Question: which of 9 films with (100) faces has a work function of 4.8 eV, within 0.1 eV? The work function is calculated with LDA in SIESTA, one candidate at a time. Earlier calculations already provide the mean nearest-neighbour distances of the candidates, shown here:

```
candidate        crystal structure                     film  mean nearest-neighbour distance (Å)
Li5Al9Pb6(100)                   –  10 Å, Pb at the surface                                2.753
InSb(100)                    I-4m2                   14.5 Å                                2.963
IrRuO4(100)                P-42_1m                    8.9 Å                                1.916
SbO2(100)                     C2/c                    8.7 Å                                2.009
TiTaNi2Si4(100)                  –   8 Å, Ta at the surface                                2.374
Ni3Pt2(100)                      –   8 Å, Pt at the surface                                2.476
Ca4SbPO(100)                  I4mm                   11.3 Å                                2.504
NiPdSi2(100)                Pmn2_1                   11.9 Å                                2.288
TiNbO4(100)                      –   10 Å, O at the surface                                1.915
```

Since a larger mean nearest-neighbour distance has mostly meant a smaller work function for films with (100) faces in earlier results, the next candidate is picked by its mean nearest-neighbour distance. First candidate: TiTaNi2Si4(100), with a work function of 4.5 eV. The result is too low. Next comes SbO2(100), whose mean nearest-neighbour distance is smaller (2.009 Å). It gives 7.2 eV. A straight line through the two latest results reaches the target at a mean nearest-neighbour distance of about 2.333 Å. Next is NiPdSi2(100), the closest left at 2.288 Å, giving 4.8 eV. With this result the search has found its crystal, after three runs.